Picking a crystal by its mean nearest-neighbour distance from crystals of space group Pm

The question is which of 12 crystals of space group Pm has a mean nearest-neighbour distance of 1.79 Å, to within 0.03 Å. To answer it, we calculate the mean nearest-neighbour distance candidate by candidate, using PBEsol in GPAW 26.7.0.

The table below lists the mean atomic mass of each candidate, which we already know.

\begin{tabular}{lr}
\hline
candidate & mean atomic mass (u) \\
\hline
FeNiP2Br2 & 56 \\
In8As5P3 & 87 \\
Ti2CoCu & 55 \\
Ti3WSi4 & 55 \\
TaNbO5 & 51 \\
W3MoSi7Ge & 76 \\
Si2SnN4 & 33 \\
InAg7AuBi & 128 \\
Ta2NiPtSi4 & 91 \\
ZrNi2PtSi4 & 65 \\
Ta3NbSe6 & 111 \\
Ni2Ir2SiGe3 & 93 \\
\hline
\end{tabular}

To choose well, we use what earlier results show for crystals of space group Pm, namely that a higher mean atomic mass mostly comes with a larger mean nearest-neighbour distance. For Ti2CoCu, the first one we try, the mean nearest-neighbour distance is 2.53 Å. Too high. So we look for a lower mean atomic mass and choose Si2SnN4, at 33 u. Its result is 1.80 Å. This crystal meets the target of 1.79 Å, so no more candidates need to be checked. In total the search took two runs.